# Which of the crystals that contain gallium has the wanted elastic constant C33

This entry searches 10 crystals that contain gallium for an elastic constant C33 of 243.6 GPa, within 10.0 GPa. Each candidate is calculated in turn with MACE-MPA-0+D3(BJ) in MACE.

Earlier calculations provide these values of the volume per atom:

```
candidate    structure  volume per atom (Å³)
Al2Ga2InSb5        R3m                 29.89
Zn2Ga2CdO6         R3m                 12.03
GaIn3Te4          P3m1                 33.77
Sc2GaInO6           R3                 11.54
Ga3In5Te8         P3m1                 32.82
GdAl2GaO6           R3                 10.14
Lu2YGaO6         P-6m2                 13.38
YAlGa2O6            R3                 10.35
AlGa2Sb3          P3m1                 28.77
Al6GaP7            R3m                 20.16
```

Within crystals that contain gallium, the elastic constant C33 is mostly lower where the volume per atom is larger. Earlier results show this trend. It guides which candidate comes next.

Ga3In5Te8 is calculated first. It gives 24.9 GPa. The result is below the target. The next candidate should have a smaller volume per atom. GdAl2GaO6, at 10.14 Å³, gives 274.5 GPa. A straight line through the last two results puts the target at a volume per atom of about 12.95 Å³. Of the candidates left, Lu2YGaO6 comes nearest, with 13.38 Å³. It gives 194.2 GPa. A linear estimate from the last two results gives a volume per atom of about 11.39 Å³. The closest remaining candidate is Sc2GaInO6, at 11.54 Å³. The result is 240.2 GPa. That is close enough to 243.6 GPa. This crystal is the one looked for.